Search over biaxial strain in the (010) plane for a chosen mean nearest-neighbour distance of Pb4Te2SeS (Pmm2)

The question is at which biaxial strain in the (010) plane the mean nearest-neighbour distance of Pb4Te2SeS (Pmm2) reaches 3.0447 Å, within 0.0030 Å. This is answered by calculations with PBEsol in Quantum ESPRESSO. Calculations can be carried out at -1.6, -0.8, 0, +0.8 and +1.6 % only.

The first run, at 0 %, gives 3.0308 Å. The value so far is too low. Since stretching a crystal usually moves its atoms apart, the next run uses +1.6 %, which gives 3.0530 Å. The linear estimate based on the last two points is about +1.00 %. Since +0.8 % is the nearest setting that can be used, it was run next and yields 3.0439 Å. This falls within the tolerance, so the search is complete after three runs.